At what thickness of a film with (11-20) faces does the mean nearest-neighbour distance of WN (WC type) come to 2.140 Å (within 0.003 Å)? To find out, we ran PBE calculations in VASP 6.6.1. The available settings are 5.7, 8.6, 11.5 and 14.4 Å, and no others can be run.

The first result, at 14.4 Å, is 2.163 Å. With the first run at one end of the range and its value too high, the remaining choices all lie on one side. Running 8.6 Å gives 2.140 Å. This falls inside the tolerance, so the search is finished.